Among 12 crystals that contain magnesium, one with a minimum direct gap of 2.3 eV, within 0.2 eV, is sought. Calculations use HSE06@PBE in GPAW, one candidate per run. Before these calculations, all structures had been relaxed with r2SCAN.

The table below gives the mean atomic mass of every candidate, which is known beforehand.

| candidate | mean atomic mass (u) |
|---|---|
| MgCN2 (R-3m) | 16 |
| MgCdTe2 (P3m1) | 98 |
| MgSe (wurtzite) | 52 |
| CsKMgSe2 (P-4m2) | 71 |
| MgO (rock salt) | 20 |
| Mg3Zn2Pb3S8 (C2/m) | 68 |
| MgBe2P2 (P-3m1) | 21 |
| MgZnCd2Se4 (Cm) | 79 |
| CaMgHN (I-4m2) | 20 |
| Mg3Zn5Te8 (Pm) | 89 |
| MgZnCdO3 (Cm) | 42 |
| MgCdPb2O4 (Pm) | 77 |

Among crystals that contain magnesium, mean atomic mass and minimum direct gap mostly move in opposite directions in earlier results: a higher mean atomic mass goes with a smaller minimum direct gap. The search uses this. First run: MgCN2, giving 5.9 eV. The last value is too high. Moving to a higher mean atomic mass, the next candidate is Mg3Zn5Te8, with 89 u. It gives 2.3 eV. This crystal is the one sought. The search is complete.